Finding the pressure that gives Si6GeSn (P-42m) a chosen lattice parameter c

The goal here is to find the pressure at which Si6GeSn (P-42m) has a lattice parameter c of 5.632 Å, within 0.002 Å. We answer this with SevenNet-0, using SevenNet. You may choose only among 0, 0.5, 1, 1.5 and 2 GPa, since no other settings can be run.

As a starting point, we take 0 GPa. The result is 5.645 Å.

At this point the value is too high. It is known that pressure usually shortens the lattice parameters, so the search moves to 1 GPa. The result there is 5.621 Å.

A linear estimate from the last two runs puts the target near 0.54 GPa. The nearest setting we can use is 0.5 GPa. It gives 5.633 Å.

With 5.633 Å at 0.5 GPa, the target is reached, and the search is complete.